**Search among crystals of the CsCl type for a wanted lattice parameter a**

Question: which of 11 crystals of the CsCl type has a lattice parameter a of 3.18 Å, within 0.05 Å? The lattice parameter a is calculated for one candidate at a time with r2SCAN in the unnamed code.

Each candidate's mean atomic mass is already available:

```
candidate  mean atomic mass (u)
YAu                         143
GaNi                         64
ScAu                        121
KF                           29
CuZn                         64
LiCl                         21
CsCl                         84
LuPd                        141
TiOs                        119
RbAu                        141
ZnCu                         64
```

For crystals of the CsCl type, mean atomic mass and lattice parameter a have mostly risen together in earlier results: a higher mean atomic mass, a larger lattice parameter a. Candidates are picked accordingly. Starting with YAu, the lattice parameter a comes out as 3.59 Å. A lower mean atomic mass should lower the result. Candidate CsCl (84 u) gives 4.14 Å. The result for CsCl moved away from the target, against the rule of thumb. The mean atomic mass is not all that counts. Since the value is above the target, KF follows, with its lower mean atomic mass of 29 u. It gives 3.18 Å. That matches the target within tolerance. The search ends with this crystal.